Finding the biaxial strain in the (100) plane that gives BPO4 (I-4) a chosen c-axis lattice thermal conductivity at 300 K

I tried to determine the biaxial strain in the (100) plane at which BPO4 (I-4) reaches a c-axis lattice thermal conductivity at 300 K of 36.63 W/(m K), allowing a deviation of 0.50 W/(m K). All runs were done with PBEsol in VASP 6.6.1. Runs were possible only at -1.5, 0, +1.5 and +3 %, so I had to choose from these values.

My first run, at -1.5 %, gave 41.11 W/(m K). The starting setting was already at the limit of the range, and the value was too high, so only one direction was left to search. The run with +1.5 % gave 37.88 W/(m K). From a linear estimate based on the last two runs, the target should be at about +2.7 %. I ran the closest available setting, +3 %, and got 35.19 W/(m K). I found no setting that works. The neighbouring settings +1.5 % and +3 % give results on either side of 36.63 W/(m K), yet both are outside the tolerance. Of the two, +1.5 % comes closest with 37.88 W/(m K), and a linear estimate puts the target at about +2.2 %.

For reference, the table gives each of these runs in the sequence I ran them.

| strain (%) | c-axis lattice thermal conductivity at 300 K (W/(m K)) |
|---|---|
| -1.5 | 41.11 |
| 1.5 | 37.88 |
| 3 | 35.19 |